### Finding a crystal with a target minimum direct gap among crystals that contain oxygen

Which of 12 crystals that contain oxygen has a minimum direct gap of 5.09 eV, within 0.20 eV? We calculate the minimum direct gap for one candidate at a time, with LDA (VWN) in FLEUR. The structures themselves were relaxed with HSE06, not with the method used for the values.

We already have the mean atomic mass for all of them, as listed below.

| candidate | structure | mean atomic mass (u) |
|---|---|---|
| BeO | P4_2/mnm | 12.51 |
| CaSiO3 | cubic perovskite | 23.23 |
| LiTaO3 | cubic perovskite | 47.18 |
| Cs2Rb2Br2O | I4/mmm | 87.51 |
| ZnO2 | Pa-3 | 32.46 |
| Cd2SnO4 | Pbam | 58.22 |
| ZnO | wurtzite | 40.69 |
| Bi2SO2 | Pnnm | 96.40 |
| KTaO3 | cubic perovskite | 53.61 |
| Ca2HfTiO6 | P4/mmm | 40.25 |
| NaTaO3 | cubic perovskite | 50.39 |
| Ba2HfTiO6 | P4/mmm | 59.70 |

In earlier results for crystals that contain oxygen, the minimum direct gap mostly falls as the mean atomic mass rises, so a higher mean atomic mass points to a smaller minimum direct gap. This guides our choice.

First comes Bi2SO2: 1.19 eV.

That is too low, so the next crystal should have a lower mean atomic mass: LiTaO3, with 47.18 u. It gives 3.04 eV.

This lies below the target. A crystal with a lower mean atomic mass comes next, namely CaSiO3 (23.23 u), and the result is 4.98 eV.

This is the crystal we were looking for.